## Band gap of ZnSe (zinc blende) as a function of biaxial strain in the (111) plane

Goal: the biaxial strain in the (111) plane where ZnSe (zinc blende)'s band gap comes to 0.997 eV, within 0.020 eV. Calculations are done with PBE+D3(BJ) in GPAW. Runs are possible only at 0, +1, +2 and +3 %.

At 0 %, the first run gives 1.336 eV. Run one used an end setting and came out too high. That leaves settings on one side only. Next is +2 %, which gives 1.105 eV.

The last two runs give a straight line. It reaches the target at about +2.9 %. We run at +3 %, the nearest setting, and get 1.004 eV. The result is close enough to 0.997 eV. The search ends after three runs.